Our question: which of 11 crystals of space group P4/mmm has a maximum zone-centre phonon frequency without LO shift of 1946 cm⁻¹, within 20 cm⁻¹? We calculate the maximum zone-centre phonon frequency without LO shift for one candidate at a time, with PBEsol in Quantum ESPRESSO.

We already know the mean atomic mass for every candidate. Here it is:

```
candidate  mean atomic mass (u)
SrPbF4                       62
ZrHf3N4                      85
TaRh2Ir                     145
AlH2F                        12
CsRbClF                      68
CuAu                        130
ZnNiPt2                     129
AlNi                         43
ZrTiN2                       42
Al5Cu                        33
CsRbIBr                     106
```

We can use a trend seen in crystals of space group P4/mmm. Those with a higher mean atomic mass mostly have a lower maximum zone-centre phonon frequency without LO shift. Candidate one is Al5Cu, with a result of 313 cm⁻¹. With the result below the target, the search moved to AlH2F, whose mean atomic mass is lower at 12 u, and obtained 1954 cm⁻¹. This crystal meets the target, 1946 cm⁻¹, and we stop after two runs.